For PH2SeC8F3 (P-1), runs with rVV10 in the unnamed plane-wave code were used to locate the pressure that gives a lattice parameter c of 15.7925 Å ± 0.0300 Å. The search is restricted to the computed settings, namely 0, 1.5, 3 and 6 GPa.

A first calculation at 0 GPa gives 16.1638 Å. As pressure usually shortens the lattice parameters, and the value obtained so far was too high, the search continued with 1.5 GPa. The result was 15.9194 Å. The last step moved in the right direction but not far enough. The next run, at 3 GPa, gives 15.7828 Å. The search therefore ends, having required three runs in total.